Which of the 11 films that contain zinc has an electron affinity of 3.562 eV, give or take 0.060 eV? I checked one candidate at a time with PBEsol+D3 calculations in SIESTA 5.4.2. The crystal structures were relaxed with PBEsol before these calculations.

From calculations done before, the band gap of each candidate is as follows:

```
candidate,crystal structure,film,band gap (eV)
MgZnCd2S4(010),Cm,6.0 Å,2.7
Mg3ZnS4(11-20),R-3m,3.6 Å,3.4
Na2ZnSnO4(010),C2/m,7.9 Å,0.6
MgZnO2(10-10),R-3m,5.2 Å,0.7
ZnGeO3(11-20),R3c,5.0 Å,1.3
Zn2CdSe2S(11-20),P3m1,4.0 Å,2.7
MgZn5O6(10-10),P31m,4.9 Å,2.2
ZnGeN2(100),Pna2_1,13.6 Å,1.2
ZnCd2SeS2(100),I-4m2,4.1 Å,2.3
MgZn4S5(100),I-4,8.6 Å,1.8
MgZnTe2(11-20),R3m,4.4 Å,3.0
```

The guide here was a trend from earlier results for films that contain zinc, in which a larger band gap mostly comes with a smaller electron affinity. Starting with MgZnO2(10-10), I got an electron affinity of 3.184 eV. To bring the value up, I chose Na2ZnSnO4(010), with a smaller band gap of 0.6 eV, and it gave 3.591 eV. That matches the target of 3.562 eV, so the search among the crystals ended here after two runs.